We go through 12 films with (010) faces one at a time, computing the ionisation energy with HSE06 in VASP 6.6.1, until one lands within 0.100 eV of 8.915 eV. The structures come from an earlier relaxation with PBEsol, a different method from the one used here. The table lists the band gap of every candidate, taken from earlier calculations.

| candidate | crystal structure | film | band gap (eV) |
|---|---|---|---|
| Li2AgCl3(010) | Immm | 5.2 Å | 4.73 |
| AlIn2Sb2P(010) | Cm | 4.4 Å | 2.12 |
| SnS(010) | Pnma | 6.0 Å | 1.08 |
| Al2BAs2P(010) | – | 11 Å, P at the surface | 1.29 |
| LaYSc2O6(010) | Cm | 6.9 Å | 3.86 |
| TiSnO4(010) | Cmmm | 13.3 Å | 3.47 |
| TaVO5(010) | P2_1/m | 3.7 Å | 3.28 |
| TiO2(010) | Pnma | 5.6 Å | 5.09 |
| AlIn2SbAs2(010) | Imm2 | 4.3 Å | 1.68 |
| SiGe3Cl(010) | – | 13 Å, H-capped, Cl at the surface | 0.97 |
| Sb4Te5Se(010) | C2/m | 8.5 Å | 1.09 |
| ZnGeN2(010) | Pna2_1 | 6.4 Å | 2.84 |

Among films with (010) faces, a larger band gap mostly goes with a higher ionisation energy, according to earlier results. The search uses this to pick candidates.

We start with Sb4Te5Se(010) and get 5.088 eV.

Below target, so a larger band gap is next: Li2AgCl3(010) (4.73 eV) gives 7.010 eV.

Since the value is too low, we try TiO2(010), which has a larger band gap (5.09 eV). Result: 8.928 eV.

That matches 8.915 eV, and the search ends with this crystal after three runs.